**A search among crystals that contain zirconium for a prescribed effective hole mass**

We search 10 crystals that contain zirconium for one with an effective hole mass of 1.0 mₑ within 0.1 mₑ, calculating effective hole mass with r2SCAN+D3(BJ) in the unnamed plane-wave code for one candidate at a time. The band gap of the candidates, known from previous calculations, is listed below.

| candidate | structure | band gap (eV) |
|---|---|---|
| ZrHfSiGeO8 | I-4 | 4.9 |
| ZrHf2Se2S4 | Cm | 1.0 |
| ZrSiC2 | P6_3mc | 1.1 |
| ZrTiZn2O6 | C2/m | 2.7 |
| SrZrAl2O6 | P4/mmm | 2.1 |
| Zr2Hf3Se7S3 | P3m1 | 0.6 |
| Zr2Se3S | Cm | 0.7 |
| Zr2Se3S | P2_1 | 0.7 |
| ZrHfTi2S8 | P-1 | 0.6 |
| ZrHf2TiO8 | R3m | 2.3 |

The selection is guided by earlier results for crystals that contain zirconium: in these, band gap and effective hole mass mostly increase together.

The first candidate, ZrSiC2, gives an effective hole mass of 0.7 mₑ.

The result is too low. Next is a crystal with a larger band gap: SrZrAl2O6, with 2.1 eV. It gives 0.8 mₑ.

The last value lies below the target. Moving to a larger band gap, ZrTiZn2O6 (2.7 eV) is calculated, and 0.9 mₑ is obtained.

With this result, the crystal matching the target of 1.0 mₑ is found.